## Matching a target net spin moment per atom within a set of crystals of space group Amm2

We want to find which of 11 crystals of space group Amm2 has a net spin moment per atom of 0.779 μB, within 0.030 μB. We calculate the net spin moment per atom for one candidate at a time with PBE in Quantum ESPRESSO.

Earlier calculations give the density of states near the Fermi level of each candidate, as listed below.

```
candidate	DOS within 0.2 eV of the Fermi level (states/eV per atom)
IrWO5	0.254
NbMnB2	0.528
CoNi3Pd2	1.367
Zr2VIr3Si3	0.517
MgMnSn2H6	0.241
Zr2VCoH6	0.445
MnFeNi5Pd	0.690
Zr3VCN3	0.395
TaCo5IrMo	0.822
Co2Pt4Ge3	0.667
Ti2TaCo3Ge3	0.758
```

Earlier results for crystals of space group Amm2 show that those with a higher density of states near the Fermi level mostly have a larger net spin moment per atom. I use this to guide the choice.

We begin the search with IrWO5. Its net spin moment per atom comes out as 0.000 μB. With the result below the target, we turn to a higher density of states near the Fermi level. The candidate TaCo5IrMo has a density of states near the Fermi level of 0.822 states/eV per atom and gives 0.208 μB. Because the result is too low, we move to a higher density of states near the Fermi level and choose CoNi3Pd2 (1.367 states/eV per atom). Its result is 0.779 μB. That is close enough to 0.779 μB, and the search ends with this crystal.